### Which share of Y replaced by Lu brings Y3AlN (Pm-3m) to the wanted lattice parameter a?

This report tracks a search: we vary the share of Y replaced by Lu for Y3AlN (Pm-3m) until its lattice parameter a reaches 4.622 Å within 0.007 Å, calculating with r2SCAN in VASP. At present the workflow accepts just the settings 0, 33.3, 66.7, 83.3 and 100 %.

Our first run uses 33.3 % and returns 4.722 Å.

This is too high, and one run does not show which way to go, so we make a second run at 83.3 %. It gives 4.646 Å.

A straight line through the last two runs reaches the target at about 99 %. The nearest available setting is 100 %, and it gives 4.620 Å.

This is within the tolerance, so the search ends.